### Search over pressure for a chosen maximum atomic spin moment of ScMn2CuS4 (P4/mmm)

Calculations with PBE in Quantum ESPRESSO were used to find at which pressure the maximum atomic spin moment of ScMn2CuS4 (P4/mmm) came to 1.030 μB, within 0.010 μB. The available settings were limited to 0, 2, 4 and 8 GPa, and no runs were made at other values.

The first run, at 0 GPa, gave 1.238 μB. The value from the first run was too high, and that run had already used a setting at the limit of the range. This left settings on one side only. The run with 2 GPa gave 1.176 μB.

A linear estimate from the last two runs gave about 6.7 GPa, and the calculation was therefore made at 8 GPa, the nearest setting, yielding 1.034 μB. With this value inside the tolerance, the search was complete after three runs.